Among 13 crystals of three elements, one is sought whose minimum direct gap is 4.4 eV within 0.1 eV. Calculations with PBE in Quantum ESPRESSO are run on one candidate after another. All structures had been relaxed with PBEsol before these calculations.

The table below gives the mean atomic mass of each candidate, which is known beforehand.

```
candidate,mean atomic mass (u)
ZrHfO4 (I4_1/a),56
LiInO2 (R-3m),38
Ta2Te2O9 (Fdd2),59
TiSiO4 (F-43m),23
CsPbI3 (I4/mcm),144
Bi2SO2 (I4/mmm),96
HfPbO3 (P4mm),87
Cd7Se2S5 (R3m),79
ZrNF (half-Heusler),41
ScNbO4 (P-4m2),34
CdSiO3 (R32),38
Al2SbAs (P-4m2),63
Si3CO8 (C2),19
```

The choice is guided by earlier results for crystals of three elements. There, crystals with a higher mean atomic mass mostly had a smaller minimum direct gap.

For LiInO2, the first candidate, the calculation gives 2.6 eV. The result is too low. We move to Si3CO8, whose mean atomic mass is lower at 19 u, and get 6.0 eV. Drawing a straight line through the last two results, the target should lie near a mean atomic mass of 28 u. The closest remaining candidate is TiSiO4 (23 u), which gave 4.4 eV. Found it after three runs. The search ends.